Using PBE in VASP 6.6.1, I looked for the biaxial strain in the (110) plane that brings the band gap of ZrO2 (P4_2/nmc) to 3.90 eV, to within 0.01 eV. Keep in mind that we can run it at -3.6, -2.4, -1.2 and 0 %, and at no other setting.

Starting at -3.6 %, the result was 3.78 eV.

Next comes -2.4 %, with a result of 3.90 eV. The reason for this choice is that the first run, at an end of the available settings, gave a value that was too low, which leaves only one side open.

With 3.90 eV at -2.4 %, the target is met. In all, this took two runs.